# How I picked one of the crystals that contain tantalum for its mean nearest-neighbour distance

Here the goal is a mean nearest-neighbour distance of 2.4346 Å, to within 0.0200 Å, among 14 crystals that contain tantalum. I did the calculations one by one with optB88-vdW in SIESTA. The mean atomic mass is already known for every candidate, as listed below.

| candidate | mean atomic mass (u) |
|---|---|
| HfTiTa2N4 (P2/m) | 80.54 |
| TiTa2NbO8 (Immm) | 52.56 |
| TaNbS5 (Amm2) | 62.02 |
| YTaBr7F (P1) | 84.82 |
| TaNb4P5 (C2/m) | 70.74 |
| TiTa2W3 (P2/m) | 160.21 |
| TaNbAs2 (Imm2) | 105.92 |
| TaNbN2 (P-6m2) | 75.47 |
| ScTaV2Re2 (Imm2) | 116.70 |
| TaMo3S8 (P-6m2) | 60.44 |
| TaAl2Ni (I4/mmm) | 73.40 |
| Rb2TaNbO6 (P4/mmm) | 54.08 |
| ZrTaC2 (P4/mmm) | 74.05 |
| TaBi2SbF2 (P-6m2) | 126.44 |

I chose the next candidate using a trend from earlier results: for crystals that contain tantalum, a higher mean atomic mass mostly means a larger mean nearest-neighbour distance.

The first run, on TaNbN2, gives 2.2374 Å. That is too low. The next candidate has a higher mean atomic mass. It is TaNbAs2, at 105.92 u, and it gives 2.6422 Å. Linearly, the last two results point to a mean atomic mass of about 90.30 u. The nearest remaining crystal is YTaBr7F with 84.82 u. It comes out at 2.4327 Å. This crystal is the one I was searching for.